**Screening of point defects in crystals that contain nitrogen for a given substitution energy**

Objective: a substitution energy of 2.14 eV ± 0.20 eV among 10 point defects in crystals that contain nitrogen. Method: r2SCAN+rVV10 in the unnamed code, one candidate per run.

Table of changes in volume per atom for all candidates, taken from earlier calculations:

\begin{tabular}{lrrr}
\hline
candidate & crystal structure & defect & change in volume (\%) \\
\hline
MnCN2 & R-3m & Ge-doped, cell of 32 atoms & 5.041 \\
Si3N4 & P6\_3/m & C-doped, cell of 42 atoms & 0.968 \\
Ga6P5N & Cm & Cd-doped, cell of 36 atoms & 1.131 \\
AlN & zinc blende & Sb-doped, cell of 54 atoms & 2.591 \\
Y2CN2O2 & P6\_3/mmc & B-doped, cell of 42 atoms & 0.327 \\
NbMoN2 & P-6m2 & Ti-doped, cell of 36 atoms & -0.445 \\
VMoN2 & P6\_3/mmc & Ni-doped, cell of 32 atoms & 0.535 \\
Ge3N4 & P6\_3/m & Fe-doped, cell of 42 atoms & 0.282 \\
Hf3ZnN & Cmcm & C-doped, cell of 30 atoms & 0.604 \\
WN & WC type & Rh-doped, cell of 36 atoms & 0.488 \\
\hline
\end{tabular}

Earlier results for point defects in crystals that contain nitrogen show that those with a larger change in volume per atom mostly have a higher substitution energy. This guides the choice of candidates.

Run 1: C-doped Si3N4, 3.66 eV. Since the result is above target, Fe-doped Ge3N4 is chosen for its smaller change in volume per atom of 0.282 %. It gives 2.13 eV. The search ends here with this crystal. Total: two runs.